## Target mean nearest-neighbour distance of WGeO5 (I4mm): search over pressure

Runs with PBEsol in VASP determine at which pressure the mean nearest-neighbour distance of WGeO5 (I4mm) comes to 1.7834 Å, within 0.0010 Å. The settings open to calculation are 0, 1.5, 3, 4.5 and 6 GPa, and no others.

First run at 0 GPa: 1.8084 Å. So far the result is too high, and because pressure usually brings the atoms closer together, the search moves to 3 GPa: 1.7955 Å. By a straight line through the last two runs, the target lies near 5.8 GPa. At 6 GPa, the nearest available setting, the result is 1.7838 Å. This meets the target within the tolerance. The search ends after three runs.

The following table collects the runs in the sequence in which they were performed.

| pressure (GPa) | mean nearest-neighbour distance (Å) |
|---|---|
| 0 | 1.8084 |
| 3 | 1.7955 |
| 6 | 1.7838 |